Here we search 10 crystals of space group C2/m for an effective hole mass of 0.96 mₑ, allowing 0.10 mₑ either way. Every calculation is a PBE run in CP2K 2026.2, made for one candidate before moving on. From earlier calculations, the minimum direct gap of each candidate is already known, as listed below.

```
candidate	minimum direct gap (eV)
LaLuTl2S4	1.71
CdPb5Te6	0.94
ZrSiSn2O8	2.02
TlAu3S2	0.74
MgPbC2N4	1.59
LaNbPb2O6	1.98
BaZr2O5	3.40
Cs2LaLuS4	2.34
Ga4GeO8	1.83
Al4GeO8	3.63
```

Among crystals of space group C2/m, a larger minimum direct gap has mostly gone with a larger effective hole mass in earlier results, and this guides which candidate to try. The first candidate is Ga4GeO8, whose effective hole mass comes out at 3.20 mₑ. Too high, so a smaller minimum direct gap is wanted. We take TlAu3S2 (0.74 eV), which yields 1.01 mₑ. That matches the target of 0.96 mₑ, so this crystal is the one sought.